Tuning the density of Ge3SnO8 (P2) by varying the strain along [001] under uniaxial stress

The question was at which strain along [001] under uniaxial stress Ge3SnO8 (P2) would have a density of 6.42 g/cm³, to within 0.01 g/cm³. Calculations with rigid-ion Morse in LAMMPS were used to answer it. For this question, the available settings were -2, -1, 0, +1 and +2 %, and each run used one of these values.

The first setting tried was 0 %, and the result was 6.47 g/cm³. At this point the value was too high. From physics, stretching a crystal usually lowers its density. Following this, +2 % was run next and gave 6.42 g/cm³. This was within the tolerance of the target, so the search ended.